Finding the biaxial strain in the (001) plane that gives RuO2 (rutile) a set in-plane stress

We calculate the in-plane stress of RuO2 (rutile) with r2SCAN in the unnamed plane-wave code at several values of the biaxial strain in the (001) plane until it equals 11.729 GPa within 1.000 GPa. Runs are possible only at -3, -1.5, +1.5 and +3 %.

Start at −1.5 %, which gives −7.139 GPa. The current value is too low. As more stretching needs more tensile stress, +1.5 % is the setting to try next. It gives 6.238 GPa. Drawing a straight line through the last two results gives roughly +2.7 %. The closest setting, +3 %, yields 11.703 GPa. The target of 11.729 GPa is met within the tolerance, and the search stops here.